The 12 crystals that contain oxygen are searched for a density of states near the Fermi level of 0.55 states/eV per atom, within 0.02 states/eV per atom, by calculating one candidate at a time with optB86b-vdW in VASP. All calculations use structures relaxed earlier with PBEsol.

Already known for all candidates is the mean atomic mass:

```
candidate           mean atomic mass (u)
Sr2HfRuO6 (I4/m)                    55.1
Sr2NbBiO6 (P4/mmm)                  57.3
NaNiO2 (R-3m)                       28.4
NbPb2SbO6 (Pmm2)                    72.5
La2NiO4 (I4/mmm)                    57.2
Fe2O3 (R-3c)                        31.9
RbScRu2O6 (I-42m)                   42.9
TiTaGe2O6 (Fm-3m)                   47.0
Sr2RuSnO6 (I4/m)                    49.1
SrZnRuO4 (I4mm)                     45.4
Sr2TiNbO6 (P4/mmm)                  41.2
Sr2ScReO6 (Fm-3m)                   50.2
```

In earlier results for crystals that contain oxygen, the density of states near the Fermi level is mostly lower where the mean atomic mass is higher. Candidates are chosen accordingly.

First candidate: Sr2TiNbO6, giving 0.19 states/eV per atom. To bring the value up, NaNiO2 with a lower mean atomic mass (28.4 u) is calculated next: 0.54 states/eV per atom. With the result inside the tolerance of the target, this crystal is the one sought. The search took two runs.